Here I try to find, out of 12 crystals of space group P4/mmm, one whose density is 3.371 g/cm³ within 0.300 g/cm³. Each candidate is calculated separately with PET-OMat-S in UPET.

Below, the candidates are listed with their known mean atomic mass.

```
candidate,mean atomic mass (u)
RbKMg2F6,28.72
TcWO6,47.10
Ba3CdP2O,86.05
Fe2CoPd5,87.84
Cs2ZnPbBr6,101.78
CsLiCdF4,46.89
V2AlFe3,49.40
CoSi,43.51
Mg6Zn2BN,30.14
HfNbNi2,97.20
TiTaAl2Co4,64.81
VZn2Au,94.67
```

My choice was guided by earlier results for crystals of space group P4/mmm. In these, a higher mean atomic mass mostly comes with a higher density.

1. I start with VZn2Au, whose density comes out at 10.411 g/cm³.
2. Since the value is above the target, I choose RbKMg2F6, whose mean atomic mass is lower at 28.72 u. Its result is 3.483 g/cm³.

This crystal meets the target of 3.371 g/cm³, which ends the search.